# Dependence of the volume per atom of MoB2 (P6_3/mmc) on strain along [1-100] under uniaxial stress

The aim is to find the strain along [1-100] under uniaxial stress at which the volume per atom of MoB2 (P6_3/mmc) reaches 9.28 Å³, within 0.01 Å³. This is determined with PET-MAD-S 1.6 calculations in UPET 0.3.1. Runs are available at 0, +0.75, +1.5 and +2.25 % and at no intermediate or further settings.

At 0 %, the first calculation gives 9.14 Å³. The result so far is too low. Since stretching a crystal usually gives it more volume, the next run used +0.75 %, which gave 9.19 Å³. A linear estimate from the last two results gives about +2.10 %. The closest setting that can be used is +2.25 %, and it gives 9.28 Å³. This is sufficiently close to the target of 9.28 Å³, so the search ends after three runs.